### Formation energy among crystals of space group Pmm2 that contain carbon

Problem: which of 15 crystals of space group Pmm2 that contain carbon has a formation energy of −0.247 eV/atom, to within 0.040 eV/atom? We calculate the formation energy with PBEsol in VASP, one candidate at a time. Previous calculations have already given the volume per atom of all candidates, summarised below.

```
candidate	volume per atom (Å³)
Ta2NbVC4	10.511
NbW2MoC4	10.516
MgCdB2C2	11.246
TaSiSnC	16.534
Nb3GeSnC3	16.462
TiNbW2C4	10.619
AlC2N	8.153
SnGeSiC	17.931
NbMo3C2N2	10.214
MgInP2C2	16.578
BC2O	9.429
Si5Ge2C5	12.176
NbMoSiC	13.322
NbWC2	10.797
Si3GeSnC3	13.833
```

In earlier work on crystals of space group Pmm2 that contain carbon, crystals with a larger volume per atom mostly had a higher formation energy. We rely on this trend, within crystals of space group Pmm2 that contain carbon, to pick the next candidate. Our first candidate, TaSiSnC, gives 0.525 eV/atom. The value exceeds the target. Next is Ta2NbVC4, with a smaller volume per atom, namely 10.511 Å³. The calculation gives −0.593 eV/atom. The linear estimate through the last two points is a volume per atom of about 12.375 Å³. We calculate Si5Ge2C5, whose volume per atom of 12.176 Å³ is closest, and get 0.405 eV/atom. A straight line through the last two results puts the target at a volume per atom of about 11.088 Å³. Of the crystals left, MgCdB2C2 comes nearest (11.246 Å³), and it gives 0.311 eV/atom. The value exceeds the target, so NbW2MoC4, with a smaller volume per atom of 10.516 Å³, comes next and gives −0.227 eV/atom. We have found the crystal we were looking for, after five runs.